## Which biaxial strain in the (001) plane gives MnCo7 (P4/mmm) the in-plane stress I want

The question here is which biaxial strain in the (001) plane gives MnCo7 (P4/mmm) an in-plane stress of 3.780 GPa, within 0.500 GPa. I calculated it with PET-OMat-S in UPET 0.3.1. The only settings available for runs are -2.4, -1.2, +1.2 and +2.4 %.

Starting at +1.2 %, I get 2.110 GPa.

The result so far is too low. Since more stretching needs more tensile stress, I moved to +2.4 %, which gives 3.698 GPa.

This meets the target of 3.780 GPa within the tolerance, and I stopped after two runs.